A band gap of 1.948 eV, to within 0.080 eV, is sought among 8 crystals that contain magnesium. Each candidate in turn is calculated with PBE in Elk. The geometries were taken from an earlier relaxation with PBEsol. Each candidate is listed below together with its mean atomic mass, which is already known.

```
candidate  structure  mean atomic mass (u)
MgZnSe2         P3m1                 61.91
MgHgTeSe      P4/mmm                107.87
Mg3As2         P-3m1                 44.55
MgSe        wurtzite                 51.64
Mg3P2          P-3m1                 26.97
Mg3Sb2         P-3m1                 63.29
Mg3Bi2         P-3m1                 98.17
MgZnCdTe3       P3m1                 97.48
```

Among crystals that contain magnesium, a higher mean atomic mass has mostly gone with a smaller band gap in earlier results, and the choice of candidates is guided by this.

1. For MgSe, the first candidate, the band gap comes out at 2.664 eV.
2. The value is too high. A crystal with a higher mean atomic mass is taken next, Mg3Sb2 (63.29 u), and gives 0.201 eV.
3. A linear estimate from the last two results places the target at a mean atomic mass of about 55.03 u. The nearest remaining candidate is MgZnSe2, at 61.91 u, which yields 1.698 eV.

Summary of the unsuccessful search: according to the rule used and the results to date, the required mean atomic mass lies between 51.64 u and 61.91 u. No candidate left untried falls in that range. Closest value: 1.698 eV, obtained for MgZnSe2.